Finding the share of Ga replaced by In that gives GaCuO2 (R-3m) a set shear modulus

Which share of Ga replaced by In gives GaCuO2 (R-3m) a shear modulus of 52.5 GPa, within 1.0 GPa? Runs with PBEsol in VASP 6.6.1 settle it. Runs can be done only at 0, 33.3, 66.7 and 100 %.

A first calculation at 100 % yields 36.7 GPa. Since the first run, at an extreme setting, came out too low, the search can only move in one direction. 33.3 % is next and yields 52.4 GPa. That meets the target 52.5 GPa within the tolerance. Search complete after two runs.